**Density of MgZn2O3 (C2/m) as a function of biaxial strain in the (001) plane**

At what biaxial strain in the (001) plane does the density of MgZn2O3 (C2/m) come to 5.66 g/cm³, within 0.01 g/cm³? To answer this, we carried out MACE-MPA-0 calculations with MACE. Only the settings -1.5, -0.75, 0, +0.75 and +1.5 % are accessible in these calculations.

We started at 0 %, which gives 5.61 g/cm³. Our value is too low. We know that stretching a crystal usually lowers its density, so the next setting to try is −0.75 %, and it yields 5.67 g/cm³.

This is within the tolerance, so the search is complete. An interpolation between the runs places the exact target of 5.66 g/cm³ at about −0.625 %.